The task is to find which of 15 films that contain oxygen has an ionisation energy of 5.38 eV, within 0.10 eV. The ionisation energy is calculated for one candidate at a time with LDA in SIESTA.

For each candidate, the mean nearest-neighbour distance is already available from earlier calculations. The values are as follows.

```
candidate       crystal structure                     film  mean nearest-neighbour distance (Å)
RbLiO(11-20)             P6_3/mmc                    5.1 Å                                 2.10
HfSiO4(110)              I4_1/amd                    7.0 Å                                 1.71
GeO2(100)                  rutile                    6.7 Å                                 1.85
Zr2Sn3O10(110)                  –   7 Å, Zr at the surface                                 1.99
SrW2O6(010)                  C2/m                   17.6 Å                                 1.94
Rh2O3(0001)                  R-3c                    9.3 Å                                 1.95
TaVO5(010)                 P2_1/m                    3.7 Å                                 1.76
Cd2SnO4(010)                 Pbam                    5.0 Å                                 2.09
Bi2SeO2(101)               I4/mmm                   11.1 Å                                 2.38
SiO2(001)                  rutile                    4.0 Å                                 1.65
CaSO4(001)                   Cmcm                    7.0 Å                                 1.62
CaMnO3(100)                  Pnma                   10.6 Å                                 1.90
Mg2ZnCdO4(001)                  –  12 Å, Cd at the surface                                 2.09
GeSnO4(010)                  Cmmm                   10.0 Å                                 1.94
Hf3Si2O10(001)                  –   8 Å, Si at the surface                                 1.82
```

For films that contain oxygen, earlier results suggest that the ionisation energy is mostly lower when the mean nearest-neighbour distance is larger. The choice of candidates follows this trend.

The first candidate is SiO2(001), and its ionisation energy comes out as 7.14 eV. The target lies below this result, so the search continues with CaMnO3(100), which has a larger mean nearest-neighbour distance of 1.90 Å. It yields 5.43 eV. Since this matches 5.38 eV within the tolerance, the search ends with this crystal.